Identifying a crystal with a prescribed volume per atom among crystals of space group P-42m

The goal was to identify which of 14 crystals of space group P-42m has a volume per atom of 20.2 Å³ to within 0.6 Å³. For this purpose, the volume per atom was calculated with SevenNet-0 in SevenNet, one candidate after another.

The table below gives the known mean atomic mass for every candidate.

| candidate | mean atomic mass (u) |
|---|---|
| ZrHf3Se8 | 105 |
| ZrHf3O8 | 63 |
| NaLaTi4Pb2O12 | 48 |
| In4SbAs2P | 95 |
| ZrHf3S8 | 74 |
| ZrHf2TiO8 | 52 |
| Zr2HfGeO8 | 47 |
| MgZn5Sb4 | 84 |
| Si5Sn2C | 49 |
| LiAgO | 44 |
| NaCa2LaTi4O12 | 31 |
| MnAgPtPb | 141 |
| ZrHf2SnO8 | 58 |
| ScAl2InN4 | 34 |

Among crystals of space group P-42m, earlier results indicate that a higher mean atomic mass is mostly accompanied by a larger volume per atom. This relation was used to select the next candidate.

The initial calculation, for ZrHf2TiO8, gives 11.0 Å³. The value falls short of the target, and we therefore selected In4SbAs2P, whose mean atomic mass of 95 u is higher. Its calculation gives 30.4 Å³. A straight line through the last two results puts the target at a mean atomic mass of about 72 u. Of those left, ZrHf3S8 comes nearest (74 u), and it gives 20.5 Å³. Its value matches the target of 20.2 Å³ within the tolerance, so this is the crystal that was sought.